**Strain along [001] under uniaxial stress as a control on the transverse strain of Ti3PtSi4 (Pm)**

I sought the strain along [001] under uniaxial stress at which the transverse strain of Ti3PtSi4 (Pm) comes to 0.31 % with a tolerance of 0.07 %, running PET-OMat-S calculations in UPET 0.3.1 at several settings. The available data are limited to the settings -2, -1, +1 and +2 %.

The first run, at +2 %, gives −0.66 %. It is known that a crystal that is stretched in one direction usually shrinks across it. With the current value too low, this points me towards −1 %, where the result is 0.32 %. With this result inside the tolerance, no further runs are needed. The search took two runs.